This section determines the biaxial strain in the (11-20) plane for which CrInO3 (R3c) attains a mean nearest-neighbour distance of 2.050 Å, to within 0.001 Å, using PET-OMat-S calculations in UPET 0.3.1. For this question, the available settings are -2, -1, 0, +1 and +2 %. Runs at any setting in between cannot be made.

At 0 %, the first run gives a value of 2.045 Å. Stretching a crystal usually moves its atoms apart, as is known from physics. With the current value too low, this fixes the side on which the next setting lies, and +1 % was therefore run. Its result was 2.050 Å. The value now agrees with the target of 2.050 Å within the tolerance, and the search is complete after two runs.